The question is which biaxial strain in the (001) plane gives GaIn2Cu3Se6 (P-4m2) a strain normal to the plane of 1.376 %, within 0.100 %. Runs at several settings with SevenNet-0 in SevenNet answer it. For reference, the available settings are -1, -0.5, +0.5 and +1 %, and no others.

The first run, at -0.5 %, gives 0.670 %. A value that is too low calls for a change of setting, and a crystal that is stretched in a plane usually gets thinner across it. The next choice is -1 %, with a result of 1.342 %. This falls within the tolerance, so the search is complete.